Searching aluminium-doped crystals that contain nitrogen for a target change in volume per atom

This search looks for a change in volume per atom of −1.7 %, within 0.1 %, among 12 aluminium-doped crystals that contain nitrogen, calculating one candidate at a time with PBEsol in VASP 6.6.1. The table lists the distance to the site's neighbours for each candidate, taken from earlier calculations.

\begin{tabular}{lrrr}
\hline
candidate & crystal structure & defect & mean distance to neighbours (Å) \\
\hline
Mg2SiSnN4 & C2 & Al-doped, cell of 32 atoms & 1.889 \\
Si4GeSnN8 & P1 & Al-doped, cell of 28 atoms & 1.926 \\
Sc4InN5 & I4/m & Al-doped, cell of 40 atoms & 2.169 \\
ZnN2O6 & Pa-3 & Al-doped, cell of 36 atoms & 1.904 \\
Si3Sn3N8 & C2 & Al-doped, cell of 28 atoms & 1.931 \\
Si2GeN4 & I-42d & Al-doped, cell of 28 atoms & 1.858 \\
Si2N2O & Cmc2\_1 & Al-doped, cell of 30 atoms & 1.814 \\
Ga2CuSiN4 & P-6m2 & Al-doped, cell of 32 atoms & 1.985 \\
YSc2N3 & P-3m1 & Al-doped, cell of 24 atoms & 2.211 \\
YSc5N6 & P-3m1 & Al-doped, cell of 36 atoms & 2.182 \\
Ga2PN & P3m1 & Al-doped, cell of 36 atoms & 1.878 \\
Sc2InN3 & I4/mmm & Al-doped, cell of 30 atoms & 2.167 \\
\hline
\end{tabular}

In earlier results for aluminium-doped crystals that contain nitrogen, those with a larger distance to the site's neighbours mostly have a smaller change in volume per atom. The choice of candidate follows this trend.

The search starts with Al-doped Si3Sn3N8, which gives 0.9 %.

Above the target. Next is Al-doped Sc2InN3, whose distance to the site's neighbours is larger at 2.167 Å, giving −1.4 %.

A linear estimate gives a distance to the site's neighbours of about 2.198 Å for the target. Among those left, Al-doped YSc2N3 with 2.211 Å is closest, and its value is −1.7 %.

That matches the target of −1.7 %, so this is the crystal sought. The search ends after three runs.